### Search for a given density of states near the Fermi level in crystals that contain tungsten

Question: which of 15 crystals that contain tungsten has a density of states near the Fermi level of 0.99 states/eV per atom, within 0.03 states/eV per atom? The density of states near the Fermi level is calculated with PBEsol in FLEUR MaX-R8.1, one candidate at a time. Before these calculations, the crystal structures had been relaxed with r2SCAN.

Already known for all candidates is the mean atomic mass:

```
candidate   structure  mean atomic mass (u)
HfW2N            Cmmm                 140.0
TiW             Fd-3m                 115.9
WAs2           I4/mcm                 111.2
HfWSi4           Cmmm                  79.1
Ir3W         P6_3/mmc                 190.1
Au4W             I4/m                 194.3
WP2            I4/mcm                  81.9
Ta2NbW3          Cmmm                 167.7
AlIrWMo          Pmmm                 124.7
IrRu5WMo         Amm2                 122.2
TiTa2W2C5      I4/mmm                  83.8
W3Mo2            C2/m                 148.7
W4MoAs4C         P3m1                 114.3
TaW2Si4Ge2         Cm                  89.6
WB               Cmcm                  97.3
```

Earlier results for crystals that contain tungsten show that a higher mean atomic mass mostly goes with a higher density of states near the Fermi level, which guides the choice.

First candidate: WP2, with a density of states near the Fermi level of 0.56 states/eV per atom.

To go up, the next choice is AlIrWMo, whose mean atomic mass of 124.7 u is higher. It gives 0.48 states/eV per atom.

Against the rule of thumb, AlIrWMo lands further from the target. The mean atomic mass alone does not decide the result, and the search continues. To go up, the next choice is Ir3W, whose mean atomic mass of 190.1 u is higher. It gives 0.53 states/eV per atom.

Since the result falls short of the target, the next candidate is chosen with a higher mean atomic mass. This is Au4W, with a mean atomic mass of 194.3 u, and its calculation yields 0.97 states/eV per atom.

This crystal fits the target, so the search stops here.